Tuning the volume per atom of SiO2 (P6_222) by biaxial strain in the (10-10) plane

This entry determines, by Vashishta calculations in LAMMPS, the biaxial strain in the (10-10) plane at which SiO2 (P6_222) attains a volume per atom of 13.851 Å³ within 0.050 Å³. The available settings are limited to -3, -1.5, 0, +1.5 and +3 %. No other settings can be run.

A first calculation at 0 % yields 13.332 Å³. With the value too low at this point, I use the fact that stretching a crystal usually gives it more volume. Accordingly I run +3 % next, which gives 13.848 Å³. This result lies close enough to 13.851 Å³, and the search ends after two runs.